**Mean nearest-neighbour distance of Si13Ge (Cm) as a function of pressure**

At which pressure does the mean nearest-neighbour distance of Si13Ge (Cm) reach 2.3478 Å, within 0.0008 Å? Calculations with Tersoff in LAMMPS answer this. We can run at 0, 0.5, 1 and 1.5 GPa. No other settings are possible.

We start at 0 GPa. The result is 2.3542 Å. The value so far is too high. We know that pressure usually brings the atoms closer together. This points to 0.5 GPa as the next setting. It gives 2.3502 Å.

The last two runs, joined by a straight line, hit the target near 0.80 GPa. The closest available setting is 1 GPa, which gives 2.3463 Å. The search ends without a match. Settings 0.5 GPa and 1 GPa are neighbours, and 2.3478 Å falls between their results. Neither lies within the tolerance. Closest is 1 GPa, which gives 2.3463 Å. Interpolating between the two results gives about 0.81 GPa.